The transverse speed of sound of 14 crystals that contain calcium is to be calculated with r2SCAN in VASP 6.6.1, one candidate at a time, until one meets 2.972 km/s within 0.090 km/s.

The table below gives the known mean atomic mass of each candidate.

<table>
<tr><th>candidate</th><th>mean atomic mass (u)</th></tr>
<tr><td>SrCa3 (Cu3Au type)</td><td>52.0</td></tr>
<tr><td>Ca6AuSiN2 (Fm-3m)</td><td>49.4</td></tr>
<tr><td>Ca4Bi2O (I4/mmm)</td><td>84.9</td></tr>
<tr><td>Ca4As2O (I4/mmm)</td><td>46.6</td></tr>
<tr><td>CsCaF3 (cubic perovskite)</td><td>46.0</td></tr>
<tr><td>CaNi2 (cubic Laves)</td><td>52.5</td></tr>
<tr><td>CaNb2O6 (Fm-3m)</td><td>35.8</td></tr>
<tr><td>CaMgSe2 (P4/mmm)</td><td>55.6</td></tr>
<tr><td>Ca3SnSe4 (Pm-3m)</td><td>69.4</td></tr>
<tr><td>CaMg3H8 (Immm)</td><td>10.1</td></tr>
<tr><td>CaSnPb2 (P4/mmm)</td><td>143.3</td></tr>
<tr><td>BaCaHf2O6 (Pmm2)</td><td>63.0</td></tr>
<tr><td>BaCaSn2O6 (Fm-3m)</td><td>51.1</td></tr>
<tr><td>CaTeO4 (I4_1/a)</td><td>38.6</td></tr>
</table>

For crystals that contain calcium, earlier results indicate that the transverse speed of sound is mostly lower where the mean atomic mass is higher, and the search made use of this.

We begin with CaMg3H8, which gives 4.222 km/s. The value exceeds the target, so the next candidate has a higher mean atomic mass. This is CaNi2, with 52.5 u, and it gives 2.742 km/s. From the last two results, a linear estimate suggests a mean atomic mass of about 45.9 u. Among the remaining crystals, CsCaF3 (46.0 u) lies nearest and gives 2.752 km/s. This is too low, so a crystal with a lower mean atomic mass comes next: CaTeO4, whose mean atomic mass is 38.6 u. It gives 2.920 km/s. The search thus ends with this crystal as the one that was sought.